# Finding the strain along [100] under uniaxial stress that gives SrTiO3 (I4/mcm) a chosen minimum direct gap

Problem: find the strain along [100] under uniaxial stress for which the calculated minimum direct gap of SrTiO3 (I4/mcm) lies within 0.006 eV of 3.254 eV. Method: HSE06, in VASP. A relaxation with r2SCAN preceded these calculations and provided the crystal structures. Only the following settings are available for runs: -1, 0, +1 and +2 %.

We begin at 0 % and obtain 3.374 eV. Too high, but a single point says nothing about the slope. We therefore run at +2 %, which gives 3.251 eV. The value falls within the tolerance, so no further runs are needed. In all, the search took two runs.